Using r2SCAN+D3(BJ) in VASP, I looked for the biaxial strain in the (0001) plane at which the volume per atom of HfSn4Se10 (P-3m1) equals 25.89 Å³ to within 0.03 Å³. I could only run the calculations at -1, -0.5, 0, +0.5 and +1 %, so the answer has to come from those settings.

The first calculation, at 0 %, comes out at 26.08 Å³. So far the value was too high. It is well established that stretching a crystal usually gives it more volume, so the next setting to try was −1 %, and it gave 25.74 Å³. By a straight line through the last two points, the target should lie around −0.56 %. At −0.5 %, the nearest setting, the result is 25.91 Å³. This falls within the tolerance, and I stopped there.